Finding the shear strain between [001] and [110] that gives C (diamond) a chosen mean nearest-neighbour distance

The question is which shear strain between [001] and [110] brings the mean nearest-neighbour distance of C (diamond) to 1.533 Å, within 0.001 Å. Calculations with PBEsol in VASP answer it. The set of possible settings is limited to 0, +1.12, +2.25 and +3.38 %.

At 0 %, the first result is 1.540 Å. The first setting lay at the edge of the range. The resulting value was too high. The search could only continue in one direction. It continued with +2.25 %. The value there is 1.526 Å. A straight line through the last two runs reaches the target near +1.1 %. The nearest available setting is +1.12 %. It gives 1.533 Å. This run, at +1.12 %, hits the target with 1.533 Å.